## Identifying a crystal with a specified band gap among crystals of three elements

Among 10 crystals of three elements, one with a band gap of 3.213 eV within 0.100 eV is sought. Each candidate is calculated separately using LDA in FLEUR MaX-R8.1. All structures used here had previously been relaxed with PBE.

Known values of mean atomic mass for each candidate are given in the table.

```
candidate  structure  mean atomic mass (u)
TiNbO4         P-4m2                    34
Si3GeO8         Cmmm                    24
CuScO2        P4/mmm                    35
LuOs2Si2      I4/mmm                   122
ScAuF4          R-3m                    53
AlInO3           R3c                    38
FeCo2Si      Heusler                    50
ScAl3N4        P-43m                    23
GaAgO2      P6_3/mmc                    52
Zr3BiN          Cmcm                    99
```

Earlier results for crystals of three elements show that those with a higher mean atomic mass mostly have a smaller band gap. This was used to guide the choice.

FeCo2Si is calculated first. Its band gap is 0.000 eV. Too low a value calls for a lower mean atomic mass. The next candidate, ScAl3N4 with 23 u, gives 3.148 eV. With this result the search is complete: this crystal is the one required.